**Searching crystals that contain palladium for a target mean nearest-neighbour distance**

Using PBE in the unnamed plane-wave code, we calculate the mean nearest-neighbour distance of 9 crystals that contain palladium one by one until one reaches 2.452 Å, within 0.010 Å.

The mean atomic mass of each candidate is already known and is listed in the table below.

```
candidate    structure  mean atomic mass (u)
Fe3Co4Pd5         Pmmm                  77.9
CuPdSi3Ge          R3m                  54.5
Ti3Pd5          P4/mmm                  84.5
Fe3CoNiPd         Amm2                  65.3
Pd3PtSi2Ge2       Amm2                  89.5
HfPdO3             R-3                  66.6
Pd2BiAs          P-6m2                 124.2
PdPtSiGe        P2_1/m                 100.6
NiAgAuPd            Cm                 117.5
```

Earlier data on crystals that contain palladium show a tendency that helps here. Those with a higher mean atomic mass mostly also have a larger mean nearest-neighbour distance, and the next candidate is chosen accordingly. First calculated is Pd2BiAs, and the result is 2.717 Å. The value is too high. A lower mean atomic mass should help, so Pd3PtSi2Ge2 (89.5 u) is next. Its result is 2.525 Å. A linear estimate from the last two results places the target near a mean atomic mass of 76.3 u. The closest remaining candidate is Fe3Co4Pd5, at 77.9 u. It gives 2.607 Å. This is a step in the wrong direction. For Fe3Co4Pd5 the mean atomic mass did not predict the result well, which shows that other factors matter too. The search goes on. Since the result lies above the target, we turn to a crystal with a lower mean atomic mass. This is CuPdSi3Ge, at 54.5 u, and it gives 2.456 Å. This crystal is the one that was looked for, so the search ends here.